Tuning the density of ZnO (P4_2/mnm) by biaxial strain in the (001) plane

At which biaxial strain in the (001) plane does the density of ZnO (P4_2/mnm) come to 5.424 g/cm³, within 0.008 g/cm³? The question is addressed by calculations with r2SCAN, carried out in the unnamed code. Calculations are available only at 0, +1, +2 and +3 %, so the question can be answered only for these settings.

For the first run, at 0 %, the value obtained is 5.474 g/cm³. As the result is too high and stretching a crystal usually lowers its density, the search moves to +1 %. That run gives 5.422 g/cm³. That value is acceptable, and the search is complete.